At which biaxial strain in the (001) plane does the density of Au2Pb (cubic Laves) come to 15.820 g/cm³, within 0.020 g/cm³? We answer this with calculations using EAM in LAMMPS 22 Jul 2025. Calculations were possible only at -2, -1, 0, +1 and +2 %.

At 0 %, the first calculation gives 15.773 g/cm³. The value so far is too low. Since stretching a crystal usually lowers its density, the next setting should lie on the side that corrects this, so we try -2 %, which gives 15.947 g/cm³. A linear estimate from the last two runs puts the target near -0.5 %, so we run at -1 %, the closest setting available, and get 15.862 g/cm³. The results for -1 % and 0 %, two neighbouring settings, bracket the target of 15.820 g/cm³, but each lies outside the tolerance. The nearest is the one for -1 %, which gives 15.862 g/cm³. A straight line between the two results crosses the target at about -0.5 %.

To keep track of them, the runs are listed here in the same order in which they were done.

| strain (%) | density (g/cm³) |
|---|---|
| 0 | 15.773 |
| -2 | 15.947 |
| -1 | 15.862 |